Which share of Al replaced by Ga puts the band gap of InAlN2 (P3m1) at 1.1 eV, allowing 0.1 eV either way? Runs with LDA in Quantum ESPRESSO provide the answer. Runs were possible at a fixed set of values, namely 0, 33.3, 66.7 and 100 %.

At 33.3 %, the first calculation yields 0.9 eV. That is too low. A single run does not show which way to go, so a second run follows at 100 %. It gives 0.4 eV. The last two runs define a straight line. It hits the target at roughly 7 %. At 0 %, the nearest setting, the value is 1.1 eV. This meets the target closely enough, and the search ends.